The question is at which pressure the mean nearest-neighbour distance of GeSb2Se4 (I-4m2) reaches 2.747 Å, within 0.005 Å. I answered it with PET-OMAD-S calculations in UPET. The available settings for runs are 0, 2, 4, 6 and 8 GPa, and no others.

I started at 0 GPa, which gives 2.780 Å.

The value so far is too high. Since pressure usually brings the atoms closer together, the next run was 4 GPa, which gave 2.718 Å.

A straight line through the last two runs reaches the target at about 2.1 GPa. The nearest available setting is 2 GPa, which gives 2.746 Å.

The result is within the tolerance. The search is finished after three runs.